For Si2N2O (Cmc2_1), the biaxial strain in the (001) plane that brings the minimum direct gap to 5.17 eV within 0.02 eV was sought through calculations with PW91 in ABINIT 10.8.3. Relaxation of the crystal structures had been carried out with PBEsol before these calculations. The settings available for the runs are limited to -3, -2, -1 and 0 %.

The search was begun at 0 %, where 5.03 eV was obtained.

Since the first run, at the outermost setting, gave too low a value, only one direction was left open. Accordingly, -1 % was examined next, and 5.18 eV was obtained. This lies within the tolerance, and the search was ended after two runs.